The aim is to find the strain along [100] under uniaxial stress at which the volume per atom of ZrTi2Si2Ge (Cmmm) comes to 16.45 Å³, within 0.01 Å³. Calculations with rev-vdW-DF2 in CP2K 2026.2 are used for this. Runs can be carried out at the following settings only: -0.75, 0, +0.75 and +1.5 %.

A first run is made at 0 %. It gives 16.41 Å³. The value obtained is too low. Physically, stretching a crystal usually gives it more volume. The search accordingly proceeds to +1.5 %, with a result of 16.49 Å³.

From a straight line through the last two points, about +0.75 % is expected to meet the target. The nearest setting is +0.75 %, and it gives 16.45 Å³. This is within the tolerance, and the search ends here.